At which pressure does the volume per atom of NiPdPt2Si4 (Pm) come to 13.79 Å³, within 0.05 Å³? We answer this with MACE-MPA-0 calculations in MACE. Calculations are only available at the following settings: 0, 4, 8, 12 and 16 GPa.

Our first run is at 0 GPa and gives 14.39 Å³. The value so far is too high. Since pressure lowers the volume per atom, the next setting to try is 4 GPa, which gave 14.07 Å³. Drawing a straight line through the last two results puts the target at about 7.5 GPa. We run at 8 GPa, the closest setting available, and get 13.79 Å³. That is inside the tolerance for a target of 13.79 Å³, so we stop after three runs.